Picking a crystal by its defect formation energy from niobium interstitials

Among 8 niobium interstitials, which reaches a defect formation energy of -0.65 eV to within 0.09 eV? VASP 6.6.1 calculations with PBE+D3(BJ), one candidate at a time, will tell. For every candidate, the maximum shift of a host atom is already available from previous calculations and is listed below.

```
candidate  crystal structure                             defect  max. shift of a host atom (Å)
NbSe2               P6_3/mmc  Nb interstitial, cell of 37 atoms                            0.2
NbS2Cl2                 C2/m  Nb interstitial, cell of 31 atoms                            0.5
TaNbPdS6                  Cm  Nb interstitial, cell of 28 atoms                            0.1
NbW2MoSe8               Pmm2  Nb interstitial, cell of 25 atoms                            0.2
TaNbTe2S2              P-6m2  Nb interstitial, cell of 25 atoms                            0.2
NbSnSeS3                P3m1  Nb interstitial, cell of 25 atoms                            0.2
Nb2W2SeS7               P3m1  Nb interstitial, cell of 37 atoms                            1.4
NbMoSe4                P-6m2  Nb interstitial, cell of 25 atoms                            0.2
```

In earlier results for niobium interstitials, maximum shifts of a host atom and defect formation energies mostly rise together: a larger maximum shift of a host atom, a higher defect formation energy. The selection follows this trend.

The first candidate is the Nb interstitial in NbS2Cl2, with a defect formation energy of 0.26 eV. The value exceeds the target, so the next candidate has a smaller maximum shift of a host atom. The Nb interstitial in NbSe2, at 0.2 Å, gives -0.60 eV. It meets the target -0.65 eV, and the search ends with this crystal.